Which of these 12 crystals of space group R-3 has an effective electron mass of 0.37 mₑ, within 0.05 mₑ? We calculate the effective electron mass one candidate at a time with PBE in SIESTA. The crystal structures were relaxed beforehand with PBEsol. The table below collects the band gap of each candidate, taken from earlier calculations.

```json
[
  {"candidate": "Li2NbBiO6", "band gap (eV)": 1.36},
  {"candidate": "Sc3InO6", "band gap (eV)": 3.99},
  {"candidate": "InAg6AuS4", "band gap (eV)": 0.63},
  {"candidate": "Li2TaNbO6", "band gap (eV)": 2.81},
  {"candidate": "La4Zr2HfO12", "band gap (eV)": 4.07},
  {"candidate": "La4ZrHf2O12", "band gap (eV)": 4.09},
  {"candidate": "HfCdB2O6", "band gap (eV)": 4.06},
  {"candidate": "MnGeO3", "band gap (eV)": 1.18},
  {"candidate": "TaNbAg2O6", "band gap (eV)": 1.39},
  {"candidate": "MgAg2C2O6", "band gap (eV)": 1.46},
  {"candidate": "La4Hf3O12", "band gap (eV)": 4.25},
  {"candidate": "ScGa3O6", "band gap (eV)": 3.31}
]
```

Earlier results for crystals of space group R-3 show that those with a larger band gap mostly have a larger effective electron mass. We use this to guide the choice. First up is Li2TaNbO6, with an effective electron mass of 0.60 mₑ. The result is above the target, so the next pick has a smaller band gap. That is MgAg2C2O6, with 1.46 eV, and it gives 0.62 mₑ. For MgAg2C2O6 the result moved away from the target, which shows that the band gap alone does not settle it. The search continues. To bring the value down to the target, we chose a crystal with a smaller band gap, namely InAg6AuS4 at 0.63 eV. The result is 0.36 mₑ. This is the one we were looking for, found after three runs.